Films that contain germanium: selecting by work function

We search 11 films that contain germanium for a work function of 4.19 eV, within 0.03 eV. The calculations use r2SCAN in VASP. One candidate is done at a time.

From earlier calculations, the mean nearest-neighbour distance is known for every candidate. It is listed below.

| candidate | crystal structure | film | mean nearest-neighbour distance (Å) |
|---|---|---|---|
| Pd6Si2Ge(10-10) | P-62m | 22.7 Å | 2.4346 |
| TiPdGe(10-10) | P-62m | 13.2 Å | 2.5472 |
| In2Ge(110) | antifluorite | 7.2 Å | 2.9138 |
| NiGe(010) | Pnma | 5.2 Å | 2.3040 |
| MoSiGe(010) | Fdd2 | 4.4 Å | 2.5051 |
| ZnRu2Ge(110) | P4/mmm | 4.2 Å | 2.5817 |
| Si3Ge2C(11-20) | P3m1 | 5.5 Å | 2.1412 |
| Pd2SiGe(010) | Pmc2_1 | 6.2 Å | 2.4331 |
| CaPd2Ge2(100) | I4/mmm | 8.5 Å | 2.5844 |
| CoNiSi3Ge(11-20) | R3m | 5.7 Å | 2.3166 |
| PdRuGe2(010) | Pmn2_1 | 17.4 Å | 2.4823 |

Earlier data on films that contain germanium help here. Those with a larger mean nearest-neighbour distance tend to have a smaller work function. So the mean nearest-neighbour distance points to the next candidate.

First candidate: ZnRu2Ge(110), giving 4.72 eV. Since the result is too high, the next candidate has a larger mean nearest-neighbour distance. This is In2Ge(110), with 2.9138 Å. Its result: 4.17 eV. This is the crystal that was sought.